This study searches among 13 crystals that contain arsenic for one with a longitudinal speed of sound of 4.245 km/s, to within 0.070 km/s, calculating candidates one by one with PET-OMat-S in UPET 0.3.1.

Each candidate's mean atomic mass, which is already available, is given in the table below.

```
candidate          mean atomic mass (u)
Ga2InSbAs2 (P3m1)                    88
In3B2As5 (R3m)                       74
InSbAsN (P3m1)                       81
AlGa2InAsP3 (Pm)                     56
AlIn5As3P3 (P3m1)                    77
Al3InSb3As (R3m)                     79
GaIn5As2P4 (P1)                      76
AlIn5SbAs4P (Pm)                     88
AlGa5As2P4 (Cm)                      54
In2AsP (Pm)                          84
Lu3AsSe3 (R3m)                      120
Ba3Cu2As4 (C2/m)                     93
AlGa2As3 (R3)                        65
```

In earlier results for crystals that contain arsenic, candidates with a higher mean atomic mass have mostly had a lower longitudinal speed of sound. This is used here to narrow the choice.

1. The first candidate is AlIn5SbAs4P, and its longitudinal speed of sound comes out as 4.044 km/s.
2. As the result falls short of the target, we turn to a crystal with a lower mean atomic mass, namely In2AsP (84 u), which yields 4.266 km/s.

This crystal meets the requirement, and the search is complete after two runs.